Here the target is a mean nearest-neighbour distance of 2.3563 Å for La3YO6 (Pm), within 0.0004 Å, and the quantity we vary is the biaxial strain in the (001) plane. Calculations are done with SevenNet-0 in SevenNet 0.13.0. Keep in mind that calculations are available only at -1.5, -1, -0.5 and 0 %, so the answer has to be one of these settings.

At -1.5 %, the first calculation yields 2.3651 Å.

Result of the first run, at an extreme setting: too high. Settings on one side are therefore excluded, and -1 % is run next. It gives 2.3626 Å.

The linear estimate through the last two runs is about +0.26 %. At 0 %, the nearest setting available, the result is 2.3565 Å.

This is within the tolerance, so the search stops here.